Which of 12 crystals that contain sulfur had a transverse speed of sound of 1.749 km/s, within 0.060 km/s? To find out, we calculated the transverse speed of sound of one candidate at a time, using PBEsol in the unnamed code. Before starting, we collected the known mean atomic mass of each candidate in a table.

| candidate | mean atomic mass (u) |
|---|---|
| CuAg2SeC3S2N3 (Cm) | 42 |
| In2TeS (Pmn2_1) | 97 |
| BaSrCu2S2F2 (P4mm) | 57 |
| SrAlGaS4 (P4/nbm) | 45 |
| ZnAlAsS (R3m) | 50 |
| Zn3TeSeS (Imm2) | 72 |
| Cu2B2SeS3 (C2) | 40 |
| ZrS2 (Pca2_1) | 52 |
| Zn3TeSeS (P3m1) | 72 |
| Mn2ZnS3 (Immm) | 45 |
| NbInS4 (I-4) | 56 |
| In4Se5S (P1) | 89 |

Our choice was guided by earlier results for crystals that contain sulfur. In those, a higher mean atomic mass had mostly come with a lower transverse speed of sound.

We started with ZnAlAsS. Its transverse speed of sound was 3.063 km/s. This was too high, so next we chose a crystal with a higher mean atomic mass: In2TeS, whose mean atomic mass is 97 u. It gave 1.711 km/s. This crystal met the target of 1.749 km/s within the tolerance, so we stopped.